## Finding the biaxial strain in its plane that sets the film height of AlPN2 (single layer)

At what biaxial strain in its plane does the film height of AlPN2 (single layer) reach 3.594 Å, to within 0.006 Å? We answer this with calculations using PBE in GPAW 26.7.0. The settings at which a run can be made are -0.8, 0, +0.8 and +1.6 %, and none besides.

A first calculation at −0.8 % yields 3.636 Å.

The opening run, at an extreme setting, gave too high a value. That leaves settings on a single side. Next is 0 %, with a result of 3.594 Å. The value is now close enough to 3.594 Å, and no further runs are needed.